Adjusting the biaxial strain in the (010) plane to reach a set in-plane stress in Mn2FeNi12Pt (Pmmm)

The biaxial strain in the (010) plane at which the in-plane stress of Mn2FeNi12Pt (Pmmm) attains -5.61 GPa, within 0.50 GPa, was located by means of MACE-MPA-0 calculations in MACE 0.3.16. Runs are available at -2, -1, +1 and +2 % and at no other settings.

An initial calculation at +2 % returned 4.33 GPa. The value obtained so far was too high. Since more stretching needs more tensile stress, the next run used +1 %, which gave 2.35 GPa. A straight line through the last two points reaches the target at about -3.0 %. The nearest available setting is -2 %, which gave -5.89 GPa. The result is within the tolerance, and no further runs were needed. In total the search took three runs.